Using MACE-MPA-0 in MACE 0.3.16, we search for the strain along [11-20] under uniaxial stress at which the uniaxial stress of Mg3Sb2 (P-3m1) equals −0.9 GPa, give or take 0.1 GPa. Since calculations could be done at -2, -1, +1 and +2 % only, the question must be answered among these values.

At −1 %, the starting point, the result is −0.4 GPa.

Because more stretching needs more tensile stress and the current value is too high, the search moves to −2 %. The result there is −0.9 GPa. We have thus reached −0.9 GPa within the tolerance, and the search finishes here.